Goal: a volume per atom of 28.310 Å³ for La3AlC (Pm-3m), within 0.100 Å³, set by biaxial strain in the (001) plane. All runs are PET-MAD-S 1.6 calculations in UPET. Calculations can be set up at -3, -1.5, 0, +1.5 and +3 % and at no other settings.

At +3 %, the result is 28.959 Å³. The value is too high. Since stretching a crystal usually gives it more volume, the next run uses 0 %, which gives 27.727 Å³. A linear estimate from the last two runs puts the target at about +1.4 %. The run at +1.5 %, the closest setting, gives 28.338 Å³. This is close enough to 28.310 Å³. The search is complete.

The following table summarizes each run in the sequence in which it was carried out.

```
strain (%)	volume per atom (Å³)
3	28.959
0	27.727
1.5	28.338
```